Which of 9 crystals of three elements has a minimum direct gap of 4.1 eV, within 0.1 eV? We calculated the minimum direct gap with r2SCAN in VASP, one candidate at a time. Values of the volume per atom from earlier calculations are collected for all candidates in the following table.

```
candidate,structure,volume per atom (Å³)
Li2TlSb,Heusler,21.761
ZnCd5S6,C2/m,19.899
AlGaO3,Cm,9.968
Y5GaN6,P-6m2,16.313
HfPbO3,I4/m,16.848
Sc3AlN4,Imm2,12.597
Na6BiP,P-6m2,26.762
Al3GaO6,R3,8.779
Li2W2O7,P-1,12.397
```

The choice of candidates was guided by earlier results for crystals of three elements, in which a larger volume per atom mostly goes with a smaller minimum direct gap.

The search started with Y5GaN6, whose minimum direct gap comes out as 1.4 eV. As the result falls short of the target, we turned to a crystal with a smaller volume per atom, namely Al3GaO6 (8.779 Å³), which yields 5.8 eV. A straight line through the two most recent results meets the target at a volume per atom near 11.690 Å³. The nearest remaining candidate, Li2W2O7 with 12.397 Å³, gives 4.0 eV. With the tolerance met, this crystal is identified as the one sought.